Which share of Si replaced by C gives Si (diamond) a Debye temperature of 628.9 K, within 80.0 K? This is determined with PBEsol in GPAW 26.7.0. No settings other than 0, 62.5, 75 and 100 % are available for runs.

The search starts at 100 %, with a result of 2228.8 K. The result of the first run, made at an end of the range, is too high. Only settings on one side are left, and 62.5 % comes next, giving 1276.5 K. Right direction, too short a step. The next run, at 0 %, gives 623.4 K. The result is within the tolerance, and the search stops. Interpolation between the runs puts exactly 628.9 K at about 0.5 %.